In this part we want to find which of 8 crystals of space group C222 has an electronic permittivity of 4.129, within 0.080. The electronic permittivity is calculated for one candidate at a time with PBEsol in VASP 6.6.1. Earlier calculations give us the minimum direct gap of each candidate, listed in the following table.

```
candidate,minimum direct gap (eV)
Ti2GeO6,3.748
ZrHf2O6,4.671
TiSi2O6,4.262
Hf2CO6,4.591
HfTi3O8,2.265
Zr3HfO8,4.017
Zr2HfTiO8,3.011
TiC2O6,2.865
```

Among crystals of space group C222, earlier results show that a lower electronic permittivity is mostly found where the minimum direct gap is larger. This guided our choice.

1. We started with Hf2CO6, which gives 2.908.
2. The value is below the target, so we picked Ti2GeO6, which has a smaller minimum direct gap (3.748 eV). Its result is 3.234.
3. This is too low, so next we tried a crystal with a smaller minimum direct gap: Zr2HfTiO8, whose minimum direct gap is 3.011 eV. It gives 4.872.

That is where we had to stop. Our results and the search rule point to a minimum direct gap somewhere between 3.011 eV and 3.748 eV, and none of the candidates left on the list sits in that range. Zr2HfTiO8 came closest, with 4.872.